The following runs, performed with PET-OMat-S in UPET 0.3.1, seek the biaxial strain in the (001) plane that brings the mean nearest-neighbour distance of SiGeSn2 (P-4m2) to 2.6372 Å, with a tolerance of 0.0008 Å. Calculations are available only at the following settings: -1.5, -1, -0.5 and 0 %.

At 0 %, the initial calculation yields 2.6519 Å. So far the result is too high. It is known that stretching a crystal usually moves its atoms apart. The search therefore moves to -1 %, which yields 2.6418 Å.

Linear estimation from the two latest results suggests a setting of about -1.46 %. The nearest one available, -1.5 %, returns 2.6369 Å. This value meets the target of 2.6372 Å within the tolerance, which concludes the search.

A complete list of the runs, arranged in the order in which they were made, is given in the table below.

```
strain (%)  mean nearest-neighbour distance (Å)
0                                        2.6519
-1                                       2.6418
-1.5                                     2.6369
```